We want a crystal among 9 crystals with the rock-salt structure that contain carbon whose bulk modulus is 241.8 GPa to within 3.0 GPa. Each candidate is calculated separately with PET-OMat-S in UPET.

Earlier calculations give the volume per atom of each candidate:

```
candidate  volume per atom (Å³)
ZrC                       13.06
TaC                       11.22
SiC                        8.36
NbC                       11.43
SnC                       13.72
VC                         9.01
HfC                       12.52
TiC                       10.20
CrC                        8.42
```

Earlier calculations on crystals with the rock-salt structure that contain carbon show volumes per atom and bulk moduli mostly moving in opposite directions: a larger volume per atom tends to come with a lower bulk modulus. The search relies on this.

The search starts with CrC, which yields 285.5 GPa. The last result is above the target, so TiC follows, whose volume per atom of 10.20 Å³ is larger. It yields 241.0 GPa. This crystal is the one that was looked for, so the search ends after two runs.